The question was at which biaxial strain in the (001) plane the volume per atom of NbAs (I4_1md) came to 16.83 Å³, within 0.03 Å³. This was answered by PBEsol calculations in GPAW. We could run the calculations at -2, -1, 0, +1 and +2 %, and at no other settings.

A first calculation at 0 % gave 17.13 Å³. So far the result was too high. It is known that stretching a crystal usually gives it more volume. On that basis -1 % was chosen next. It gave 16.97 Å³.

A straight line through the last two runs reached the target at about -1.9 %. The nearest available setting was -2 %, which gave 16.83 Å³. The result lay within the tolerance, so the search stopped there.